For Ta4WN5 (P-6m2), the strain along [0001] under uniaxial stress is sought that gives a transverse strain of 0.361 % to within 0.050 %. Each setting is evaluated with r2SCAN in VASP 6.6.1. Calculations are available only at -2, -1, +1 and +2 %, so the question can be answered only for these settings.

At +2 %, the initial calculation yields −0.448 %. Given that a crystal that is stretched in one direction usually shrinks across it, and that the present value is too low, the setting +1 % follows. Its result is −0.221 %.

The last two runs, joined by a straight line, point to roughly −1.6 %. Since −2 % is the nearest setting available, it is calculated next and gives 0.459 %. The target lies between the results at −2 % and +1 %, so the next run is made at −1 %, between the two. It gives 0.233 %. The target 0.361 % falls between the results for −2 % and −1 %, which are adjacent settings. Both miss the tolerance. Closest: −2 %, at 0.459 %. A straight line between the two results crosses the target near −1.6 %.